**Search among crystals of the CsCl type for a set maximum zone-centre phonon frequency without LO shift**

Which of 12 crystals of the CsCl type has a maximum zone-centre phonon frequency without LO shift of 232.1 cm⁻¹, to within 5.0 cm⁻¹? Each candidate is calculated in turn with PBE in VASP.

Each candidate's mean atomic mass is available beforehand and is given in the table.

| candidate | mean atomic mass (u) |
|---|---|
| MgPd | 65.36 |
| YAg | 98.39 |
| LiPb | 107.07 |
| AlAg | 67.43 |
| CdAu | 154.69 |
| TiRh | 75.39 |
| CsI | 129.91 |
| GaCo | 64.33 |
| FeCo | 57.39 |
| TiIr | 120.04 |
| CoGe | 65.78 |
| InRh | 108.86 |

For crystals of the CsCl type, previous results suggest that the maximum zone-centre phonon frequency without LO shift is mostly lower when the mean atomic mass is higher, and the candidates are chosen with this in mind.

The first candidate is FeCo, with a maximum zone-centre phonon frequency without LO shift of 239.8 cm⁻¹.

Since this lies above the target, the next candidate is MgPd, with a higher mean atomic mass of 65.36 u. It gives 232.9 cm⁻¹.

The search is complete after two runs, as this is the crystal sought.